The Fermi velocity of TiCu (P4/nmm) is to be brought to 3.81 ×10⁵ m/s, within 0.01 ×10⁵ m/s, by choosing the strain along [110] under uniaxial stress. Each run is a PBEsol calculation in SIESTA. Structural relaxation had been carried out beforehand with r2SCAN. We may carry out runs at -1.5, -0.75, 0, +0.75 and +1.5 % and at no intermediate or additional settings.

Run 1 at 0 %: 3.86 ×10⁵ m/s. This is too high, and one run does not show which way to go, so a second run is made at −1.5 %. It gives 3.90 ×10⁵ m/s. A straight line through the last two runs reaches the target at about +1.87 %. The nearest available setting is +1.5 %, which gives 3.78 ×10⁵ m/s. A straight line through the two latest results meets the target near +0.75 %, so the next run is at +0.75 %: 3.81 ×10⁵ m/s. This is within the tolerance of the target, so the search ends here.

Below is a summary of every run, listed in the order in which it was done.

| strain (%) | mean Fermi velocity (×10⁵ m/s) |
|---|---|
| 0 | 3.86 |
| −1.5 | 3.90 |
| 1.5 | 3.78 |
| 0.75 | 3.81 |